Searching crystals that contain osmium for a wanted density

Target: a density of 3.86 g/cm³, within 0.50 g/cm³, among 16 crystals that contain osmium. Calculations are PBE in VASP, one candidate per run.

For each candidate I already have the mean atomic mass:

```
candidate	mean atomic mass (u)
Sr2FeOsO6 (I4/mmm)	51.7
CaOsTeO2 (P4/mmm)	78.0
K2OsH5Br (I4mm)	39.3
CaOsS3 (I4/mcm)	65.3
CaOsSeO2 (P4/mmm)	68.3
Os2BSb (P2_1)	128.3
OsSi (P2_13)	109.2
OsBC (P-6m2)	71.0
Ca2LiOsO6 (Fm-3m)	37.3
ScOs2 (P6_3/mmc)	141.8
Al3Os2 (I4/mmm)	92.3
CaOsSe3 (I4/mcm)	93.4
Hg2Os2O7 (Fd-3m)	81.2
RuOs (C2/m)	145.6
NaCa2OsO6 (Fm-3m)	38.9
RuOs (Cmmm)	145.6
```

From what I have seen before for crystals that contain osmium, the mean atomic mass and the density tend to rise together. I pick candidates on that basis.

1. Starting with CaOsTeO2, I get a density of 6.96 g/cm³.
2. That is too high, so next is a crystal with a lower mean atomic mass: K2OsH5Br, at 39.3 u. It gives 3.56 g/cm³.

That matches 3.86 g/cm³ within tolerance, so I have my crystal.